We look for the pressure that gives AlIn2As2P (Cm) a minimum direct gap of 1.47 eV, within 0.04 eV, using HSE06@PBE calculations in GPAW. The atomic positions and cell shapes were taken from PBE relaxations done beforehand. The available runs cover 0, 2, 4 and 8 GPa and nothing in between.

Starting from 0 GPa, the calculation gives 1.09 eV. With the first run at an extreme setting already falling short, the search can move in one direction only. It continues with 4 GPa and obtains 1.50 eV.

This result falls inside the tolerance, and the search stops here. By interpolation between the runs, the setting for exactly 1.47 eV is roughly 3.71 GPa.